## Tuning AuPt (R-3m) to a chosen strain normal to the plane by varying the biaxial strain in the (0001) plane

Our aim is a strain normal to the plane of -1.28 % for AuPt (R-3m), within 0.20 %. The setting to vary is the biaxial strain in the (0001) plane, and each run is a PBEsol calculation in the unnamed code. Runs can be done at -1.6, -0.8, +0.8 and +1.6 %, but not at any setting in between or beyond.

Our starting point is +0.8 %, which gives -0.94 %.
Physics helps here: a crystal that is stretched in a plane usually gets thinner across it. As the current value is too high, we move to +1.6 %. The result is -1.85 %.
None of the available settings works. The target of -1.28 % falls between the results for the neighbours +0.8 % and +1.6 %, and both miss by more than the tolerance. Of the two, +0.8 % comes closest with -0.94 %. A straight line between the results suggests about +1.10 %.